# Screening crystals that contain magnesium for a target minimum direct gap

Of 10 crystals that contain magnesium, the aim was to identify one with a minimum direct gap of 8.04 eV, to within 0.10 eV. The minimum direct gap was obtained with r2SCAN in VASP, candidate by candidate. The structures used here had previously been relaxed with PBEsol.

The mean atomic mass of each candidate was already known and is listed in the following table.

\begin{tabular}{lrr}
\hline
candidate & structure & mean atomic mass (u) \\
\hline
MgZnSe2 & Pmn2\_1 & 61.91 \\
MgGeO3 & C2/m & 28.99 \\
Mg2ScNbO6 & Pmm2 & 28.25 \\
MgSnB2O6 & R-3 & 26.06 \\
Mg3FeS8 & R-3 & 32.10 \\
MgSnO3 & R32 & 38.20 \\
MgF2 & rutile & 20.77 \\
MgPb2Se2S & Immm & 104.78 \\
Mg5SeS4 & R3m & 32.87 \\
Mg2Pb & antifluorite & 85.27 \\
\hline
\end{tabular}

For crystals that contain magnesium, a higher mean atomic mass had mostly coincided with a smaller minimum direct gap in earlier results, so candidates were selected with this in mind.

For the first candidate, MgPb2Se2S, the calculation gave a minimum direct gap of 1.41 eV.

This was too low, so a crystal with a lower mean atomic mass was tried next: MgF2, with a mean atomic mass of 20.77 u. It gave 7.99 eV.

This crystal met the target within the tolerance, which concluded the search after two runs.